Aim: find the share of Ni replaced by Pd at which ScNiSb (half-Heusler) has a shear modulus of 65.54 GPa, within 1.00 GPa, using PBEsol in VASP. The only available settings are 0, 25, 50, 75 and 100 %.

A first run at 100 % yields 51.20 GPa. The opening run took the outermost setting and fell short of the target. This leaves a single direction open. Moving to 75 % gives 55.68 GPa. From the last two runs, a straight line points to about 20 %. Running at the nearest setting, 25 %, gives 65.18 GPa. This meets the target of 65.54 GPa within tolerance, and no further runs are needed.

All runs described above, in the order they were made:

| share replaced (%) | shear modulus (GPa) |
|---|---|
| 100 | 51.20 |
| 75 | 55.68 |
| 25 | 65.18 |